The task was to identify which of 10 crystals of space group Amm2 that contain oxygen has a density of 4.9 g/cm³ within 0.1 g/cm³. The density was computed successively for individual candidates with MACE-MPA-0 in MACE. The known values of the mean atomic mass for the candidates are given in the following table.

```
candidate   mean atomic mass (u)
Sr2ZrGeO6                   43.5
NaLaTi2O6                   35.4
ZnCdSi4O10                  28.1
CaZnCd2O4                   49.3
Sr2ZrPbO6                   57.0
Ca4SbPO                     47.0
TaSbO5                      54.7
K4BiPO5                     43.3
Sr2ZrSnO6                   48.1
ZrHf2SiO8                   50.4
```

Among crystals of space group Amm2 that contain oxygen, a higher mean atomic mass has mostly been found together with a higher density in earlier results, and the selection of candidates was guided accordingly.

The first candidate, Sr2ZrPbO6, gives a density of 6.1 g/cm³. As the result exceeds the target, we turned to a crystal with a lower mean atomic mass, namely CaZnCd2O4 (49.3 u), which yields 5.1 g/cm³. A straight line through the two most recent results meets the target at a mean atomic mass near 47.8 u. The nearest remaining candidate, Sr2ZrSnO6 with 48.1 u, gives 5.6 g/cm³. The result for Sr2ZrSnO6 runs counter to the rule of thumb, and the mean atomic mass therefore cannot be the only consideration. As the result exceeds the target, we turned to a crystal with a lower mean atomic mass, namely Sr2ZrGeO6 (43.5 u), which yields 5.3 g/cm³. Linear estimation from the two most recent results points to a mean atomic mass of about 37.4 u. Among the remaining crystals, NaLaTi2O6, with 35.4 u, is closest and gave 4.9 g/cm³. This agrees with the target of 4.9 g/cm³ within the tolerance, so this crystal is the one sought, identified after five runs.